Which of 12 crystals of three elements has a band gap of 2.42 eV, within 0.09 eV? To answer this, the band gap is calculated with HLE17 in VASP 6.6.1 for one candidate after another. The calculations were performed on crystal structures previously relaxed with r2SCAN+D3(BJ). Each candidate's mean atomic mass is already available and is shown in the table below.

```
candidate	structure	mean atomic mass (u)
SnPbO2	P4mm	89
FeC5O5	C2/c	18
C4S3Cl4	P-1	26
C4S3Br4	P-1	42
H2C3S2	P2_1/c	15
ZrTiS6	Pm	41
SiCN2	Pmn2_1	17
SiP2C	Pmn2_1	26
H3SeC4	P2_1/c	16
SnPbO2	Pmm2	89
GaInS3	Cmc2_1	56
SiAs2C	Pmn2_1	47
```

Among crystals of three elements, a higher mean atomic mass has mostly gone together with a smaller band gap in earlier results, and the search uses this to choose the next candidate.

First, SnPbO2 (Pmm2) is calculated, giving 0.91 eV.

Since the value is too low, the next choice is SiAs2C, with a lower mean atomic mass of 47 u. The result is 0.21 eV.

With SiAs2C, the value moved away from the target despite the rule of thumb, so the mean atomic mass is not the whole story. The search carries on from here. Since the value is too low, the next choice is H3SeC4, with a lower mean atomic mass of 16 u. The result is 2.48 eV.

This is the crystal the search was looking for.